Among 11 point defects in crystals that contain cobalt, a crystal with a substitution energy of 0.65 eV, within 0.10 eV, was sought by calculating the substitution energy of one candidate after another with MACE-MPA-0 in MACE. The candidates and their change in volume per atom, as known from earlier calculations, are set out below.

\begin{tabular}{lrrr}
\hline
candidate & crystal structure & defect & change in volume (\%) \\
\hline
Al2CoNi & P4/mmm & Ru-doped, cell of 32 atoms & 1.196 \\
MgCo2 & P6\_3/mmc & Ni-doped, cell of 36 atoms & 0.007 \\
TaCo2Ru & P4/mmm & Ni-doped, cell of 32 atoms & -0.709 \\
Co4Si3Ge & R3 & Zn-doped, cell of 32 atoms & 1.629 \\
Co3NiSi8 & Pm-3m & Ge-doped, cell of 24 atoms & 1.064 \\
Co & fcc & Ru-doped, cell of 27 atoms & 1.368 \\
CoCu2SnS4 & I-42m & Pb-doped, cell of 32 atoms & 4.486 \\
MgCo2S4 & spinel & I-doped, cell of 28 atoms & 2.212 \\
FeCoSi4 & R-3m & Zn-doped, cell of 24 atoms & 2.577 \\
Fe2Co3Ge & P-3m1 & Ni-doped, cell of 36 atoms & -0.388 \\
MnCo2Sn & Heusler & Ni-doped, cell of 32 atoms & 0.256 \\
\hline
\end{tabular}

Earlier results for point defects in crystals that contain cobalt show that those with a larger change in volume per atom mostly have a higher substitution energy, and this trend guided the choice.

Starting with Ni-doped MnCo2Sn, the calculation gives a substitution energy of −0.08 eV.

The value being too low, the search turns to Ru-doped Co, which has a larger change in volume per atom (1.368 %). Its calculated value is 0.71 eV.

Its result meets the target of 0.65 eV within the tolerance, which identifies it as the crystal sought.